Finding the thickness of a film with (11-20) faces at which BN (wurtzite) reaches a given minimum direct gap

Calculations with PBE in VASP are used to find a thickness of a film with (11-20) faces for BN (wurtzite). At that setting, the minimum direct gap should equal 3.979 eV within 0.080 eV. Only the settings 3.8, 6.4, 8.9 and 11.5 Å can be computed. Values between them are not available.

At 3.8 Å, the starting point, the value is 2.713 eV. The value from the first run is too low. That run used the outermost setting, so nothing lies further in that direction. We therefore turn to 8.9 Å, and obtain 4.250 eV. The target is enclosed by the runs at 3.8 Å and 8.9 Å. We therefore try 6.4 Å, between them, and obtain 4.004 eV. The result is close enough to 3.979 eV. The search is complete after three runs.